Finding the pressure that gives BAs (zinc blende) a chosen minimum direct gap

The task is to find the pressure at which BAs (zinc blende) has a minimum direct gap of 3.36 eV, to within 0.01 eV. The calculations use PBEsol in GPAW. Only the following settings are available for runs: 0, 3, 6 and 12 GPa.

The first run, at 6 GPa, gives 3.31 eV. The first value lies below the target. To learn which way to move, we add a run at 3 GPa, giving 3.29 eV.

The linear estimate from the last two runs is about 13.5 GPa. The nearest setting we can use is 12 GPa, and it yields 3.36 eV. That is within the tolerance, and the search is complete.